### Which strain along [11-20] under uniaxial stress gives Al2SbAs (R3m) the required transverse strain

The task is to find the strain along [11-20] under uniaxial stress at which the transverse strain of Al2SbAs (R3m) reaches 0.49 %, within 0.05 %. PBEsol calculations in VASP 6.6.1 provide the answer. We can run calculations only at -2, -1, +1 and +2 %.

The search begins at −1 %, which gives 0.25 %.
The current result is too low, and a crystal that is stretched in one direction usually shrinks across it. The search therefore tries −2 % next and obtains 0.50 %.
The run at −2 % returns 0.50 %, which meets the target of 0.49 %. We stop after two runs.
Interpolation places exactly 0.49 % at about −1.96 %.